### Selecting from crystals of space group R32 by formation energy

We look among 11 crystals of space group R32 for one with a formation energy of -1.918 eV/atom, within 0.100 eV/atom. The candidates are calculated one after the other with PBEsol, using VASP 6.6.1.

For each candidate, the mean nearest-neighbour distance is already known from previous calculations. These values are collected below.

\begin{tabular}{lr}
\hline
candidate & mean nearest-neighbour distance (Å) \\
\hline
CdSnO3 & 2.115 \\
KLiNb2Se6 & 2.582 \\
Au10SbAs & 2.875 \\
YAl2InO6 & 1.945 \\
KLiTa2O6 & 2.074 \\
CdSiO3 & 1.895 \\
CaHfCo2O6 & 1.932 \\
Ta3Al2W3 & 2.596 \\
LaSc2BiO6 & 2.130 \\
Mg5Pb & 3.185 \\
LaNi3B4O12 & 1.506 \\
\hline
\end{tabular}

Within crystals of space group R32, earlier calculations suggest that a larger mean nearest-neighbour distance usually comes with a higher formation energy. That tendency guides which candidate is tried next.

For the first candidate, Ta3Al2W3, the formation energy comes out at -0.109 eV/atom. The result is above the target. We therefore move to a smaller mean nearest-neighbour distance and take CdSiO3 (1.895 Å), which gives -1.924 eV/atom. The result fits the target, so this is the crystal in question. In all, two runs were made.